**Finding the pressure that gives LiF (rock salt) a chosen width of the top valence band**

The aim is to find the pressure at which LiF (rock salt) has a width of the top valence band of 1.02 eV, within 0.01 eV. Each run is a PBE calculation in the unnamed code. Runs can only be done at -2, -1, 0, 0.3, 0.7, 1.5, 3, 5, 7.5 and 10 GPa.

A first run at 0 GPa gives 0.95 eV. The result is too low, but a single run does not show the direction. The next run, at 0.3 GPa, gives 0.96 eV. Drawing a straight line through the last two results puts the target near 2.10 GPa. The next run is at 1.5 GPa, the nearest setting available, and gives 0.98 eV. A straight line through the last two points crosses the target at about 3.90 GPa. Of the available settings, 3 GPa is nearest. It gives 1.01 eV. This is within the tolerance. The search is complete.